## C-axis phonon-limited resistivity at 300 K among crystals that contain gold

Among 8 crystals that contain gold, the target is a c-axis phonon-limited resistivity at 300 K of 16.72 μΩ cm to within 0.70 μΩ cm. Calculations use PBEsol in the unnamed code and treat one candidate at a time. Earlier calculations give the Drude plasma energy of each candidate, listed below.

| candidate | structure | Drude plasma energy (eV) |
|---|---|---|
| AgAu3 | P-3m1 | 8.423 |
| In2AuPd2 | P3m1 | 6.408 |
| InAu5 | R32 | 7.503 |
| CuAuGe2 | P-3m1 | 7.697 |
| InCuAuSb | P3m1 | 6.699 |
| CdAg2Au | P-3m1 | 7.836 |
| InAuPdSb | P3m1 | 5.933 |
| Ag2AuSn | P-6m2 | 8.254 |

Within crystals that contain gold, earlier results link a higher Drude plasma energy to a lower c-axis phonon-limited resistivity at 300 K in most cases. Candidates are chosen with this in mind.

The search begins with InAuPdSb, which gives 22.31 μΩ cm.

That is too high, so a crystal with a higher Drude plasma energy comes next: InCuAuSb, with a Drude plasma energy of 6.699 eV. It gives 12.98 μΩ cm.

Linear estimate from the last two results: a Drude plasma energy of about 6.392 eV. Nearest remaining candidate: In2AuPd2 (6.408 eV). Result: 20.72 μΩ cm.

With three runs completed, the results and the guiding rule narrow the Drude plasma energy of the wanted crystal to the range from 6.408 eV to 6.699 eV. The candidate list contains no untried crystal in this range, so the search ends here. The nearest result was 12.98 μΩ cm, for InCuAuSb.